### Selecting from crystals that contain arsenic by maximum zone-centre phonon frequency without LO shift

Which of 13 crystals that contain arsenic has a maximum zone-centre phonon frequency without LO shift of 613.95 cm⁻¹, within 20.00 cm⁻¹? We compute the maximum zone-centre phonon frequency without LO shift one candidate at a time with PET-OMAD-S in UPET.

The table lists the mean nearest-neighbour distance of each candidate, taken from earlier calculations.

```
candidate           mean nearest-neighbour distance (Å)
In3B3AsN5 (P3m1)                                  1.834
Al3SbAs2 (P3m1)                                   2.491
AlBAs2 (R3m)                                      2.179
Ga2InSbAs2 (I-4m2)                                2.540
In2BAsP2 (I-4m2)                                  2.328
PdAsSe (P2_13)                                    2.475
In4AsP3 (R3m)                                     2.555
GaIn3As2N2 (P-4m2)                                2.271
Ga3AsPN (P3m1)                                    2.179
GaAlAs2 (P3m1)                                    2.454
AlGa2In2As5 (R3m)                                 2.501
SrAg4SbAs (R3m)                                   2.786
Al4Ga2Sb3As3 (Cm)                                 2.507
```

Among crystals that contain arsenic, a larger mean nearest-neighbour distance has mostly gone with a lower maximum zone-centre phonon frequency without LO shift in earlier results. The choice follows this.

1. We start with AlGa2In2As5, which gives 354.09 cm⁻¹.
2. Below the target, hence GaIn3As2N2 next, whose mean nearest-neighbour distance of 2.271 Å is smaller. Result: 454.85 cm⁻¹.
3. From a straight line through the last two points, the mean nearest-neighbour distance should be near 1.908 Å. We choose In3B3AsN5, with 1.834 Å, and obtain 1143.15 cm⁻¹.
4. Since the value is too high, we pick AlBAs2 with its larger mean nearest-neighbour distance (2.179 Å) and obtain 623.71 cm⁻¹.

This lies close enough to the target of 613.95 cm⁻¹, which makes this crystal the answer.